The aim is to find which of 10 crystals of space group Pbcn has a shear modulus of 24 GPa, within 3 GPa. The shear modulus is calculated for one candidate at a time, with MACE-MPA-0 in MACE.

For each candidate, the volume per atom is available from earlier calculations. The table that follows gives these values.

```
candidate,volume per atom (Å³)
Ga2O3,9.714
Y2O3,14.453
Y2S3,24.511
ScTaO4,11.809
In2O3,12.809
Al2O3,8.536
YTaO4,13.086
SnO2,12.286
ZnTe2O5,15.330
NbAlO4,10.464
```

Among crystals of space group Pbcn, a larger volume per atom mostly goes with a lower shear modulus, as earlier results show. The search uses this to choose the next candidate.

The first calculation is for SnO2. It yields a shear modulus of 82 GPa. The result is above the target. The next candidate, ZnTe2O5, has a larger volume per atom of 15.330 Å³ and gives 25 GPa. The result meets the target of 24 GPa within the tolerance. This crystal is the one sought, and the search ends after two runs.